The band gap across crystals that contain oxygen: finding a match

Which of 11 crystals that contain oxygen has a band gap of 2.68 eV, give or take 0.20 eV? To answer this, we calculate the band gap of one candidate after another, using PBE+D3 in Quantum ESPRESSO. All calculations start from structures that were relaxed with PBE in a previous step. The mean atomic mass of every candidate is known in advance and is given in the following table.

```
candidate,structure,mean atomic mass (u)
KAlGeO4,P6_3,29.0
In2Si2O7,C2/m,36.2
Al2O3,R3m,20.4
Lu2Si2O7,C2/m,47.1
Na3BiO4,P2/c,42.7
GeO2,P3_221,34.9
ZnO,rock salt,40.7
Al2O3,R-3,20.4
Al2In2S3O3,R3,42.8
MgZn3O4,Pmc2_1,35.6
AlInCu2O4,P-31m,41.6
```

For crystals that contain oxygen, earlier results suggest that a higher mean atomic mass mostly goes with a smaller band gap. This trend helps us decide which candidate to try next.

We start with Na3BiO4, whose band gap comes out as 1.04 eV.

That falls short of the target, so we move to GeO2, which has a lower mean atomic mass of 34.9 u. The calculation gives 3.21 eV.

A straight line through the last two results puts the target at a mean atomic mass of about 36.8 u. Of the candidates left, In2Si2O7 is closest, at 36.2 u. It gives 2.71 eV.

This crystal is therefore the one we were looking for, and the search ends here.